To find a crystal among 11 films with (100) faces that contain arsenic whose electron affinity is 3.98 eV, within 0.03 eV, we run PBEsol calculations in Quantum ESPRESSO 7.5 for one candidate at a time.

The table below lists the band gap of each candidate, taken from earlier calculations.

| candidate | crystal structure | film | band gap (eV) |
|---|---|---|---|
| B3Sb2As(100) | Imm2 | 3.6 Å | 0.83 |
| Ga3As2P(100) | Pmn2_1 | 4.0 Å | 1.61 |
| Ga3In3As5N(100) | – | 12 Å, N at the surface | 0.61 |
| Al3Ga2As3P2(100) | Imm2 | 4.0 Å | 1.74 |
| Ga3AsN2(100) | Imm2 | 6.9 Å | 1.30 |
| AlGa2As2N(100) | Imm2 | 3.7 Å | 0.38 |
| Ga3In2As4P(100) | I-4m2 | 6.1 Å | 0.17 |
| AlGaInAs3(100) | Imm2 | 4.1 Å | 1.42 |
| GaIn2As3(100) | Imm2 | 8.4 Å | 0.93 |
| GaIn2As2N(100) | Imm2 | 3.8 Å | 1.50 |
| In2BAs3(100) | Imm2 | 7.8 Å | 0.48 |

Earlier results for films with (100) faces that contain arsenic show that those with a larger band gap mostly have a smaller electron affinity. This guides the choice of the next candidate. We begin with GaIn2As2N(100), which gives 3.86 eV. This is too low, so we turn to a crystal with a smaller band gap: AlGaInAs3(100), with 1.42 eV. It gives 3.76 eV. Contrary to the rule of thumb, AlGaInAs3(100) takes us further from the target. The band gap alone does not decide the outcome. Since the result is too low, we move to GaIn2As3(100), whose band gap of 0.93 eV is smaller. Its result is 3.99 eV. It matches the target of 3.98 eV, and the search stops with this crystal.